Our question is at what share of S replaced by Te the lattice parameter c of InS (Pnnm) reaches 4.237 Å, allowing a tolerance of 0.020 Å. To answer it, we run calculations with PBEsol in VASP. Only 0, 25, 50, 75 and 100 % are available as settings for the runs, and any answer must be chosen from among them.

At 100 %, the starting point of the search, the result is 4.389 Å. Since the first run sat at the edge of the available settings and its value was too high, all remaining candidates lie on one side. Of these, 75 % comes next, and it gives 4.278 Å. The last step went in the right direction but not far enough, so we continue further to 50 %. This gives 4.195 Å. The target 4.237 Å lies between the results for 50 % and 75 %, which are neighbouring settings, yet neither result falls within the tolerance. The closer of the two is 75 %, with 4.278 Å. A straight line between the two results would reach the target at about 63 %.